The task is to find, among 13 single layers, a crystal with an electron affinity of 4.78 eV, within 0.10 eV. We calculate the electron affinity for one candidate after another, with r2SCAN+D3(BJ) in GPAW 26.7.0. The crystal structures were not relaxed with the same method. That step had already been done with PBEsol.

From earlier calculations, the band gap of each candidate is already known. The values are listed below.

```
candidate  band gap (eV)
AgBr                2.26
Mg3Br5Cl            5.90
Mg3BrCl5            6.67
Sb2Se3              0.79
Sb2Te3              0.94
PbO                 2.75
AgI                 2.55
SnO                 2.86
GaInSeS             1.87
Mg3Br4Cl2           6.16
MgCl2               7.11
MgBr2               5.83
AgCl                2.33
```

The choice is guided by what earlier results show for single layers. Within this group, a larger band gap mostly comes with a smaller electron affinity.

1. We begin with SnO, which gives 2.84 eV.
2. The result is below the target. We therefore choose a candidate with a smaller band gap, namely Sb2Se3 at 0.79 eV, and obtain 4.75 eV.

This is close enough to the target, so we have found the crystal in question.